Using PBEsol in Quantum ESPRESSO, I searched for the biaxial strain in the (110) plane at which the calculated in-plane stress of SrRu2PbO6 (I-42m) equals 1.8 GPa to within 0.3 GPa. Calculations can be carried out only at the following settings: -1, -0.5, +0.5 and +1 %.

My first run used -0.5 % and gave a value of -1.7 GPa. Given that more stretching needs more tensile stress, and that the value so far was too low, the appropriate next setting was +0.5 %. At this setting I found 1.7 GPa. This lies within the tolerance around the target of 1.8 GPa, so I ended the search after two runs.